The volume per atom of crystals of two elements and the selection of a candidate

The question here is which of 12 crystals of two elements has a volume per atom of 10.9 Å³, within 1.0 Å³. The volume per atom is calculated for one candidate at a time with vdW-DF in VASP.

Listed below is the mean atomic mass of each candidate, which is already known.

```
candidate           mean atomic mass (u)
HfS2 (CdI2 type)                   80.87
HgTe (zinc blende)                164.09
HgS (zinc blende)                 116.33
MoP (rock salt)                    63.46
SiC (zinc blende)                  20.05
HgSe (zinc blende)                139.78
BAs (zinc blende)                  42.87
InTe (rock salt)                  121.21
NbIr (P4/mmm)                     142.56
Cu2O (Pn-3m)                       47.70
BN (R3m)                           12.41
Al2O3 (R-3c)                       20.39
```

The choice of the next candidate draws on earlier results for crystals of two elements: there, a higher mean atomic mass mostly accompanies a larger volume per atom.

Starting with BN, the calculation gives 9.6 Å³. With the value too low, SiC follows, having a higher mean atomic mass of 20.05 u. It gives 10.7 Å³. With this result inside the tolerance, the search among crystals ends after two runs.